You wanted to know what biaxial strain in the (100) plane brings the band gap of Al2GaInN4 (P-42m) to 1.623 eV, give or take 0.020 eV. I ran LDA calculations in Quantum ESPRESSO 7.5 to find out. I should mention that I'm limited to 0, +1.5, +3 and +4.5 %, and runs at any other setting aren't possible.

A first calculation at 0 % came out at 2.044 eV. The first run used a setting at one end of the range, and its result was too high. That leaves only the settings on one side, so I tried +3 % next, which gave 1.759 eV. Drawing a straight line through the last two results gives about +4.4 % for the target. The closest setting I could use was +4.5 %, and there the result was 1.636 eV. That falls within the tolerance, so no further runs were needed.

In case it's useful, here is the full set of runs, in the order they were done.

```
strain (%)  band gap (eV)
0                   2.044
3                   1.759
4.5                 1.636
```